# Tuning the mean nearest-neighbour distance of W3MoSe8 (Imm2) through the strain along [001] under uniaxial stress

Which strain along [001] under uniaxial stress brings the mean nearest-neighbour distance of W3MoSe8 (Imm2) to 2.549 Å, give or take 0.001 Å? Runs with rVV10 in the unnamed code settle it. The available runs cover -3, -1.5, 0, +1.5 and +3 % and nothing in between.

At 0 %, the first calculation yields 2.571 Å.
It is known that stretching a crystal usually moves its atoms apart. With the current value too high, the search moves to −1.5 % and obtains 2.560 Å.
Drawing a straight line through the last two points puts the target near −3.0 %. The closest setting we can use is −3 %, and it yields 2.549 Å.
This is within tolerance, so −3 % is the answer, giving 2.549 Å after three runs.

For reference, the runs appear below in the sequence in which they were made.

| strain (%) | mean nearest-neighbour distance (Å) |
|---|---|
| 0 | 2.571 |
| −1.5 | 2.560 |
| −3 | 2.549 |